The question is at which biaxial strain in the (001) plane the mean nearest-neighbour distance of Sc3Al2InN6 (Cm) reaches 2.1283 Å, within 0.0020 Å. Calculations with PBEsol in the unnamed code answer it. Each run must use one of the settings -1.5, -0.75, 0, +0.75 and +1.5 %.

The first run, at 0 %, gives 2.1383 Å. It is known that stretching a crystal usually moves its atoms apart. The value reached so far is too high. The next run therefore uses -1.5 %. Its result is 2.1202 Å. By a linear estimate, the target lies near -0.83 %. The next run uses -0.75 %, which is nearest. It gives 2.1292 Å. This is close enough to the target. No further runs are needed.